**Which biaxial strain in its plane gives CoCl2 (single layer) the ionisation energy we want**

For CoCl2 (single layer), I searched for the biaxial strain in its plane that gives an ionisation energy of 6.144 eV, within 0.008 eV. The runs used PBE in SIESTA. The settings available to me are 0, +1.2, +2.4 and +3.6 %, and nothing in between.

Starting at 0 %, I got 5.990 eV. My first run sat at the very end of the available settings. Its value came out too low. So the search can only move in one direction. I ran +2.4 % next. The result is 6.098 eV. A linear estimate through the last two runs points to about +3.4 %. +3.6 % is the nearest setting available, and it gives 6.148 eV. That is close enough to the target of 6.144 eV, and I stopped there.